We now use GPAW 26.7.0 and GLLB-SC to find out at what biaxial strain in the (010) plane the band gap of InOF (Fddd) comes to 3.05 eV, allowing a tolerance of 0.01 eV. These calculations start from crystal structures that had been relaxed with another method, namely PBE. Only the following settings are available for the runs: -0.75, 0, +0.75 and +1.5 %.

Starting at 0 %, we obtain 3.25 eV. The value is too high, but with only one run we do not yet know which direction to take. A second run at -0.75 % gives 3.34 eV. Fitting a straight line to the last two runs puts the target at about +1.67 %. Running at the nearest available setting, +1.5 %, we obtain 3.05 eV. This lies within the tolerance, so the search is finished after three runs.